# Adjusting share of Pt replaced by Pd to reach a set distance to the site's neighbours for Pt2Ge (P-62m)

Objective: a distance to the site's neighbours of 2.7332 Å ± 0.0020 Å for Pt2Ge (P-62m), reached by adjusting the share of Pt replaced by Pd. Method: r2SCAN, run in the unnamed code. The available settings are limited to 0, 5.56, 8.33 and 16.67 %, and no runs are possible in between.

The first run, at 5.56 %, gives 2.7394 Å. Too high. With one point the trend is unknown, so 8.33 % is tried next, giving 2.7293 Å. Outcome: no setting found. The results for the neighbouring settings 5.56 % and 8.33 % enclose the target, 2.7332 Å, but each lies outside the tolerance. Of the two, 8.33 % comes closest with 2.7293 Å, and interpolating linearly gives the target at roughly 7.3 %.